### Finding a crystal with a set formation energy among crystals that contain silicon

This part of the report searches 11 crystals that contain silicon for one with a formation energy of −0.596 eV/atom, within 0.100 eV/atom, and the formation energy of each candidate is calculated in turn with PBE in VASP. From earlier calculations, the volume per atom is available for every candidate, as shown in the following table.

| candidate | structure | volume per atom (Å³) |
|---|---|---|
| SiGe | P-6m2 | 21.92 |
| MgSiO3 | Pnma | 8.38 |
| Li4SiO4 | Cmcm | 9.22 |
| Nb2SiC | R-3m | 14.26 |
| Ni8Si7Ge | Pm | 12.41 |
| Ti6Ni16Si7 | Fm-3m | 12.01 |
| TaSi | I-4m2 | 16.93 |
| W2SiGe | Pmm2 | 15.62 |
| CsAlSiO4 | P6_3 | 16.66 |
| Pt3Si2 | Cmcm | 15.31 |
| ZrHfMn2Si2 | P-62m | 15.35 |

For crystals that contain silicon, earlier results indicate that a larger volume per atom usually goes together with a higher formation energy. This helped in deciding which candidate to try.

The search begins with Li4SiO4, for which the calculation gives −2.389 eV/atom. As this is too low, a crystal with a larger volume per atom was needed, so ZrHfMn2Si2 (volume per atom of 15.35 Å³) came next and gave −0.685 eV/atom. Since this result lies within the tolerance, this crystal is the one being looked for, and the search was complete after two runs.